Given 13 crystals that contain lithium, we look for one whose minimum direct gap equals 1.9 eV within 0.2 eV, calculating candidates one by one with PBE+U in GPAW. These calculations start from structures relaxed with PBEsol.

The mean atomic mass is already known for each candidate:

```
candidate  structure  mean atomic mass (u)
Li2BiSbO6         R3                 44.06
Li2SiO3       Cmc2_1                 14.99
Li2TaNbO6        R-3                 38.37
LiTa2AgO6         R3                 57.27
CsLiNiF6       F-43m                 34.73
Li2VBiO6          R3                 36.98
Li2TaAsO6        R-3                 36.57
LiVF3            R-3                 22.98
Li8PbO6          R-3                 23.91
Li2TaSbO6        R-3                 41.26
Li8HfO6          R-3                 22.00
LiAlSn2O6         R3                 36.73
LiTaF3           R-3                 48.98
```

For crystals that contain lithium, earlier results indicate that the minimum direct gap is mostly smaller where the mean atomic mass is higher. The choice of candidates follows this trend.

1. We begin with Li8HfO6 and obtain 5.8 eV.
2. The value exceeds the target, so the choice moves to a higher mean atomic mass. Li2BiSbO6 (44.06 u) gives 1.3 eV.
3. A linear estimate based on the last two runs points to a mean atomic mass of about 41.12 u. Li2TaSbO6, at 41.26 u, is the nearest remaining choice and gives 3.5 eV.

The search stops here after three runs. The rule and the data collected up to this point place the mean atomic mass of the wanted crystal between 41.26 u and 44.06 u, and none of the remaining candidates falls in that range. Of all results, Li2BiSbO6's value of 1.3 eV came closest.